Finding the biaxial strain in the (001) plane that gives KIn2SbC (P4mm) a chosen volume per atom

We look for the biaxial strain in the (001) plane that brings the volume per atom of KIn2SbC (P4mm) to 29.0 Å³ within 0.1 Å³, calculating with MACE-MPA-0 in MACE. The possible settings for a run are limited to -1.5, 0, +1.5 and +3 %, so the answer has to be found among these values.

Starting at 0 %, the result is 29.3 Å³. So far the result is too high. It is known that stretching a crystal usually gives it more volume. The search therefore continues with -1.5 %, and the calculation returns 29.0 Å³. The result lies close enough to the target of 29.0 Å³, and the search stops after two runs.